Search over isotropic strain for HfC (rock salt). Goal: shortest interatomic distance = 2.245 Å within 0.004 Å. Runs: PBEsol, the unnamed code. Runs are available only at -3, -2.5, -2, -1.5, -1, -0.5, 0, +0.5, +1, +1.5, +2, +2.5 and +3 %.

The first calculation, at 0 %, gives 2.304 Å.

-0.5 % was chosen next because stretching the lattice lengthens the bonds and the value so far is too high. It gives 2.292 Å.

Estimate by straight line: -2.46 %. Next run at -2.5 %: 2.246 Å.

The result is close enough to 2.245 Å. Search ends.